We want to find, among 13 crystals of space group P3m1, one with a minimum direct gap of 2.514 eV (within 0.100 eV). Each candidate is calculated in turn using PBEsol+D3(BJ) in GPAW 26.7.0. The atomic positions and cell shapes were taken from a prior PBEsol relaxation. The mean atomic mass is already known for every candidate, as listed below.

| candidate | mean atomic mass (u) |
|---|---|
| Ga2AsP | 61.3 |
| Al2InP3 | 43.6 |
| CsRbSnF6 | 50.1 |
| Si3SnC4 | 31.4 |
| Al2GaAsP2 | 43.4 |
| MgBeHg2Te4 | 118.1 |
| BeSnSeS | 59.7 |
| Al2InAs2P | 58.3 |
| GaAlSb2 | 85.1 |
| AlGa2As3 | 65.2 |
| CaBeSeS | 40.0 |
| Al3Ga5N8 | 33.9 |
| SiC | 20.0 |

Earlier results for crystals of space group P3m1 suggest that a higher mean atomic mass usually goes with a smaller minimum direct gap, and we use that to guide the choice. First up is MgBeHg2Te4, and its minimum direct gap is 0.220 eV. This is too low. Going to a lower mean atomic mass leads to GaAlSb2, at 85.1 u, which gives 0.179 eV. The rule of thumb fails for GaAlSb2, whose result is further off. The mean atomic mass is only part of the picture, so the search continues. Since the result is too low, I moved to a crystal with a lower mean atomic mass, namely Al2GaAsP2 (43.4 u), which gives 1.699 eV. The linear estimate from the last two results is a mean atomic mass of roughly 21.0 u. SiC, with 20.0 u, is the closest of those left, and its result is 2.746 eV. From a straight line through the two most recent results, the target should sit at a mean atomic mass of about 25.2 u. The best match left is Si3SnC4 at 31.4 u, giving 2.485 eV. This crystal matches the target within tolerance, which ends the search.